Searching crystals of four elements for a chosen minimum direct gap

The question was which of 13 crystals of four elements reaches a minimum direct gap of 1.8 eV within 0.2 eV, and we answered it by calculating one candidate at a time with GLLB-SC in GPAW 26.7.0. The geometries used here come from earlier relaxations with r2SCAN.

Below, each candidate is shown with its known mean atomic mass.

```
candidate           mean atomic mass (u)
Li4Nb4SO7 (Cm)                     33.96
Al2GaBAs4 (Cm)                     54.27
Ge2As2Te3S2 (Cm)                   82.45
RbHf2GaO6 (P4/mmm)                 60.82
Rb2KScF6 (Fm-3m)                   36.90
SrCaTi2O6 (Cmmm)                   31.94
Mg2Cd4Se3S3 (P3m1)                 69.28
InCuGeSe4 (I-4)                    80.98
Ba2HfTiO6 (Fm-3m)                  59.70
Sn4Pb2Se5S (Cm)                   109.68
Y2Al3BN6 (Cm)                      29.47
ZnAlInO4 (Imma)                    38.74
NaTi2BiO6 (R3)                     42.37
```

Earlier results for crystals of four elements show that those with a higher mean atomic mass mostly have a smaller minimum direct gap, which guides the choice among these candidates.

The search began with Ge2As2Te3S2, with a result of 0.6 eV.

The result is under the target, so the next choice was Mg2Cd4Se3S3, with its lower mean atomic mass of 69.28 u. It gives 2.2 eV.

A linear estimate from the last two results points to a mean atomic mass of about 72.57 u. Among those left, InCuGeSe4 (80.98 u) is closest, with a result of 1.7 eV.

The result falls within the tolerance, so this is the crystal the search was looking for.